Search for the strain along [0001] under uniaxial stress that brings the transverse strain of BaAgAs (P6_3/mmc) to -0.24 %, within 0.03 %. The values are calculated with PBE in GPAW. Only the following settings are available: -1.5, -0.75, +0.75 and +1.5 %.

The search begins at -0.75 %, with a result of 0.13 %.

Because a crystal that is stretched in one direction usually shrinks across it and the current value is too high, the next setting to try is +1.5 %. This yields -0.24 %. This lies within the tolerance. The search ends.